The band gap of 8 crystals that contain hafnium is calculated one candidate at a time, with r2SCAN in VASP, until one reaches 2.68 eV within 0.10 eV. Before these calculations, each structure was relaxed with PBEsol. The candidates and their known mean atomic mass are as follows.

| candidate | mean atomic mass (u) |
|---|---|
| HfB2 (P6/mmm) | 66.7 |
| HfS2 (rutile) | 80.9 |
| Ba2ZrHf2TiPb2O12 (Fmmm) | 68.9 |
| Ce2HfO6 (P-3m1) | 61.6 |
| ZrHfN2 (Pmmn) | 74.4 |
| HfSiGeSnO8 (Imm2) | 43.8 |
| HfTiN2O (Cm) | 54.1 |
| HfC (P6_3mc) | 95.3 |

Earlier results for crystals that contain hafnium show that a higher mean atomic mass mostly goes with a smaller band gap. This guides the choice of candidates.

The first candidate is Ce2HfO6, with a band gap of 1.95 eV. The value falls short of the target, so the next candidate has a lower mean atomic mass. HfTiN2O, at 54.1 u, gives 1.87 eV. The result for HfTiN2O moved away from the target, against the rule of thumb, so mean atomic mass is not all that counts. Because the result is too low, we move to a lower mean atomic mass and choose HfSiGeSnO8 (43.8 u). Its result is 2.67 eV. This is within the tolerance, and the search stops at this crystal after three runs.